Searching crystals that contain cadmium for a wanted effective electron mass

We looked for a crystal among 8 crystals that contain cadmium whose effective electron mass is 0.09 mₑ, with a tolerance of 0.01 mₑ. Each candidate was calculated in turn with PBE+D3 in CP2K 2026.2. The geometries were relaxed first, using r2SCAN, and then kept fixed for these calculations. From earlier calculations we already know the band gap for every candidate. These values are shown here:

| candidate | band gap (eV) |
|---|---|
| Cd2HF3 (Pn-3m) | 2.81 |
| CdSiGeSnO7 (P1) | 2.42 |
| CdSi2SnO7 (C2) | 2.90 |
| Cd4H5F3 (P-43m) | 0.83 |
| Ga2CdSe4 (I-4) | 1.46 |
| Cd3SeS2 (R3) | 0.88 |
| Mg2ZnCd2HgTe6 (P1) | 0.90 |
| Cd4Te3Se (I-42m) | 0.58 |

For crystals that contain cadmium, a larger band gap usually goes along with a larger effective electron mass, based on earlier results. This helped us choose the next candidate.

First we calculated Ga2CdSe4: 0.14 mₑ. This is too high, so next we tried a crystal with a smaller band gap: Cd3SeS2, whose band gap is 0.88 eV. It gives 0.10 mₑ. Since this is within the tolerance of the target, we can stop here.